Target volume per atom of WSe2 (P6_3/mmc): search over share of Se replaced by Te

Sought: the share of Se replaced by Te that gives WSe2 (P6_3/mmc) a volume per atom of 21.3 Å³, within 0.3 Å³. All runs were made with rVV10 in the unnamed code. No settings other than 0, 12.5, 62.5, 75 and 100 % were considered in the calculations.

A first run is made at 100 %. It gives 26.6 Å³. The extreme setting used first gave too high a value. Consequently, only the settings on one side were left to be tried, and the run with 62.5 % followed, yielding 24.7 Å³. The last step did not go far enough, although in the right direction. The next run is made at 0 %, yielding 21.4 Å³. This meets the target: at 0 %, 21.4 Å³ is obtained. In total, three runs were made.